This page records a search among 10 crystals that contain aluminium for a minimum direct gap of 1.15 eV (tolerance 0.10 eV). Each candidate was calculated individually with RPBE as implemented in GPAW 26.7.0. The geometries were taken from an earlier relaxation performed with PBEsol.

The following table gives the previously known mean atomic mass for every candidate.

| candidate | mean atomic mass (u) |
|---|---|
| Al2InN3 (P3m1) | 35 |
| SrHfAl2O6 (P4/mmm) | 42 |
| AlGaIn2Se6 (Cm) | 80 |
| AlIn2As3 (P3m1) | 80 |
| AlIn2N3 (P3m1) | 50 |
| ScAlInN3 (P2_1) | 38 |
| AlIn2P3 (P3m1) | 58 |
| YAlN2 (I4_1/amd) | 36 |
| GaAlN2 (P3m1) | 31 |
| ScAlN2 (C2/m) | 25 |

Among crystals that contain aluminium, a higher mean atomic mass has in earlier results mostly gone together with a smaller minimum direct gap, and the search makes use of this. The value obtained for AlIn2N3, the starting candidate, is 0.38 eV. The next candidate is Al2InN3, selected for its lower mean atomic mass of 35 u, since the previous value was too low. Its result is 1.20 eV. This is the crystal that was looked for, and the search concludes after two runs.